**Which of the crystals that contain germanium has the wanted minimum direct gap**

Using PW91 in FLEUR, we calculate the minimum direct gap of 8 crystals that contain germanium one by one until a value of 3.155 eV, within 0.080 eV, is found. The geometries entering these calculations come from an earlier relaxation with r2SCAN. As a guide, the following table lists the known mean atomic mass of each candidate.

| candidate | mean atomic mass (u) |
|---|---|
| Si5Ge3 (P3m1) | 44.8 |
| Si2GeSnO8 (Immm) | 31.3 |
| TiGeO4 (P-42_1m) | 30.7 |
| GeTe (R3m) | 100.1 |
| MgCdGeSnO6 (R3) | 42.4 |
| GeClF (P4/nmm) | 42.4 |
| SiGeO4 (P2_1/c) | 27.5 |
| SiGe (zinc blende) | 50.4 |

The search is guided by a trend seen in earlier results for crystals that contain germanium, namely that those with a higher mean atomic mass mostly have a smaller minimum direct gap.

1. The first candidate is Si5Ge3. Its minimum direct gap is 0.582 eV.
2. To raise the value, the next candidate is TiGeO4, with a lower mean atomic mass, namely 30.7 u. Its result is 1.516 eV.
3. The result lies below the target, and we therefore turn to a crystal with a lower mean atomic mass: SiGeO4, whose mean atomic mass is 27.5 u. It gives 3.155 eV.

The result agrees with the target within the tolerance, so the search ends with this crystal.